Among 11 crystals of space group P-3m1 that contain tellurium, we are looking for one with a bulk modulus of 58.01 GPa, within 2.00 GPa. We compute the bulk modulus for one crystal after another, using PBEsol in VASP.

Earlier calculations give us the mean nearest-neighbour distance of every candidate, as listed here:

```
candidate	mean nearest-neighbour distance (Å)
MnFeTe2	2.617
PdPtTe4	2.695
MgZn2Te3	2.856
Pb3Te2Se	3.141
Pb3TeSe2	3.083
Sr2CaTe3	3.237
Sn3TeSe2	3.008
LiSbTe2	2.992
ZnCoTe2	2.618
Zn3TeSe2	2.665
Ca2MgTe3	3.057
```

Earlier results for crystals of space group P-3m1 that contain tellurium show that those with a larger mean nearest-neighbour distance mostly have a lower bulk modulus, and we use this to guide the choice.

First up is Pb3Te2Se, with a bulk modulus of 47.68 GPa. This is below the target. The next crystal is Sn3TeSe2, whose mean nearest-neighbour distance of 3.008 Å is smaller. It gives 52.96 GPa. The linear estimate from the last two results is a mean nearest-neighbour distance of about 2.881 Å. We take MgZn2Te3 (2.856 Å), the closest one left, and get 58.50 GPa. That matches the target of 58.01 GPa, and we can stop after three runs.